Among 13 films with (101) faces, one with a work function of 4.219 eV is sought. The tolerance is 0.060 eV. Candidates are calculated one after the other with r2SCAN in the unnamed plane-wave code. Earlier calculations give the mean nearest-neighbour distance of each candidate. The table lists them.

```
candidate      crystal structure                    film  mean nearest-neighbour distance (Å)
Cu2Ag3(101)               P4/nmm                   8.4 Å                                 2.63
Th4AgHg(101)                   –  9 Å, Hg at the surface                                 3.10
TaSn2(101)                I4/mcm                  10.8 Å                                 2.81
Th2Cu(101)                     –  9 Å, Cu at the surface                                 2.89
Zr4AgAu(101)              P4/mmm                  12.5 Å                                 2.97
CoIrSi4(101)              P4/mmm                   6.4 Å                                 2.29
W4Mo3(101)                I4/mmm                   9.3 Å                                 2.62
TiTa4Mo5(101)             P4/mmm                   9.4 Å                                 2.63
Th2Ga(101)                I4/mcm                   9.1 Å                                 3.05
TlNi2S2(101)              I4/mmm                   3.6 Å                                 2.32
Th2Al(101)                I4/mcm                  13.5 Å                                 3.07
Ti2Pd(101)                I4/mmm                   5.9 Å                                 2.68
Th3Si2(101)               P4/mbm                   5.4 Å                                 2.77
```

The candidates are films with (101) faces. For such films with (101) faces, earlier results link a larger mean nearest-neighbour distance with a smaller work function in most cases. The choice relies on this link. The first candidate is TlNi2S2(101). Its work function comes out at 4.634 eV. That is too high. The next candidate has a larger mean nearest-neighbour distance. It is Cu2Ag3(101), with a mean nearest-neighbour distance of 2.63 Å. It gives 4.234 eV. This is the crystal sought. The search is complete.